# Crystals of space group I4/mmm: search for a prescribed density

This section describes a search among 9 crystals of space group I4/mmm for one whose density equals 6.684 g/cm³, within 0.200 g/cm³. Each candidate is calculated individually with r2SCAN in GPAW 26.7.0.

The mean atomic mass is already known for each candidate and is listed in the following table.

| candidate | mean atomic mass (u) |
|---|---|
| In2Pd | 112.0 |
| Au | 197.0 |
| NaAgSe | 69.9 |
| Pb4TeSe2S | 143.3 |
| Ga2Cu2SeS3 | 55.2 |
| BaNi2As2 | 80.9 |
| ZnCd2Br4F2 | 72.0 |
| Zr2Cd | 98.3 |
| BaAl4 | 49.1 |

The selection of candidates is guided by earlier results for crystals of space group I4/mmm, in which a higher mean atomic mass mostly goes with a higher density.

1. For Au, the first crystal considered, the calculation gives 18.180 g/cm³.
2. Being above the target, this result points to a crystal with a lower mean atomic mass. BaNi2As2, whose mean atomic mass is 80.9 u, gives 6.649 g/cm³.

With this result the search is complete after two runs. The crystal matches 6.684 g/cm³ within the tolerance.